There are 10 candidates, all crystals of four elements. The goal is a band gap of 0.890 eV, with a tolerance of 0.100 eV. Calculations use HSE06@PBE in GPAW, one crystal at a time. The geometries are rev-vdW-DF2-relaxed.

The table below gives the known mean atomic mass of each candidate.

```
candidate           mean atomic mass (u)
AlGe2SbSe5 (P3m1)                   76.5
Ge8Te3Se4S (Pm)                     82.0
AlB3PN3 (Imm2)                      16.6
GaIn2B3N6 (P-6)                     34.7
AlGa3B2N6 (Amm2)                    28.5
Sn8Te2Se3S3 (Pm)                    96.1
SiSnSe2F2 (Pmn2_1)                  57.1
ZnGe2SnO4 (Cm)                      49.2
AlGaBN3 (Cmcm)                      24.9
MgCdPb2O4 (P4mm)                    76.9
```

For crystals of four elements, mean atomic mass and band gap tend to move in opposite directions. Earlier results show a higher mean atomic mass mostly paired with a smaller band gap. This steers the choice.

The first candidate is GaIn2B3N6. Its band gap comes out at 2.901 eV.

The result exceeds the target. So the search moves to a higher mean atomic mass, picking Ge8Te3Se4S (82.0 u). The result is 0.854 eV.

The result matches 0.890 eV. This crystal is the answer.